This search looks for the biaxial strain in the (001) plane that gives Al2CdSe4 (I-4) a volume per atom of 26.18 Å³. The tolerance is 0.02 Å³. Each run uses PBEsol in CP2K. The search is limited to 0, +0.8, +1.6 and +2.4 %. Runs cannot be made at any other setting.

The search starts at +1.6 %. The result is 26.03 Å³.
So far the result is too low. Since stretching a crystal usually gives it more volume, the search moves to +2.4 %. That run gives 26.18 Å³.
The target is met. The search ends here, after two runs.